At which biaxial strain in the (001) plane does the density of LaNbSe4 (I4_1/a) come to 5.353 g/cm³, within 0.006 g/cm³? Calculations with PBE in VASP answer this. Calculations can be run only at the following settings: -3, -2, -1 and 0 %.

Starting at -1 %, the calculation gives 5.281 g/cm³. The value so far is too low. Since stretching a crystal usually lowers its density, the next run moves to -2 %, which gives 5.320 g/cm³. The straight line through the last two points crosses the target at about -2.8 %. Running at -3 %, the closest available setting, gives 5.356 g/cm³. With this result inside the tolerance, the search for 5.353 g/cm³ is complete after three runs.